At which share of Sb replaced by Bi does the lattice parameter a of Ge2Sb2Se5 (Cm) reach 12.602 Å, within 0.010 Å? To answer this, we ran PBEsol calculations in VASP. Keep in mind that results exist only at 0, 25, 50, 75 and 100 %.

A first calculation at 50 % comes out at 12.655 Å. The target is lower than that, but one point isn't enough to know which way to go. A run at 75 % gives 12.702 Å. A straight line through the last two runs reaches the target at about 22 %. The nearest available setting is 25 %, which gives 12.604 Å. This lands within the tolerance around the target of 12.602 Å, so no further runs are needed.

Here are all the runs described above, in the order they were made.

| share replaced (%) | a (Å) |
|---|---|
| 50 | 12.655 |
| 75 | 12.702 |
| 25 | 12.604 |